**Which biaxial strain in the (0001) plane gives Mg6ZnO7 (R-3m) the wanted volume per atom**

The question for Mg6ZnO7 (R-3m) is which biaxial strain in the (0001) plane gives a volume per atom of 10.035 Å³ within 0.030 Å³. Runs with PBE in VASP settle it. The available runs cover -1.2, 0, +1.2 and +2.4 % and no other settings.

We start at 0 % and obtain 9.668 Å³. Setting +2.4 % is tried next and gives 10.039 Å³. The choice follows from the last result being too low, since stretching a crystal usually gives it more volume. This is within the tolerance, so the search stops here. An interpolation between the runs puts the exact value of 10.035 Å³ at about +2.37 %.